## Finding the share of O replaced by S that gives Li3AlGa2O6 (C2/m) a chosen density

For Li3AlGa2O6 (C2/m), I searched for the share of O replaced by S that gives a density of 4.204 g/cm³ within 0.060 g/cm³, using calculations with PBEsol in Quantum ESPRESSO 7.5. I could only run the calculations at 0, 16.7, 50, 83.3 and 100 %.

I started at 83.3 % and got 3.354 g/cm³.

Since the result was too low and a single run did not show the direction, I ran a second calculation at 50 %, which gave 3.553 g/cm³.

The value was getting closer but had not reached the target yet. I therefore tried 16.7 %, a bit further on, which gave 4.226 g/cm³.

Because this result is within the tolerance of the target, I did not need any further runs.

Between the runs, the value should pass exactly 4.204 g/cm³ at about 17.8 %, according to an interpolation.